A target band gap of 0.918 eV, with a tolerance of 0.020 eV, is set for SiC (zinc blende). The required biaxial strain in the (001) plane is located by calculations with PBEsol in Quantum ESPRESSO. Only the settings 0, +1, +2 and +3 % are available for runs.

A first run is made at +3 % and gives 0.769 eV. +2 % was chosen next and gave 0.919 eV. It was selected because the first run, made at an extreme setting, gave a value that was too low, which leaves only the settings on one side. This is within the tolerance, and the search ends after two runs. For exactly 0.918 eV, interpolation between the runs indicates a setting of about +2.01 %.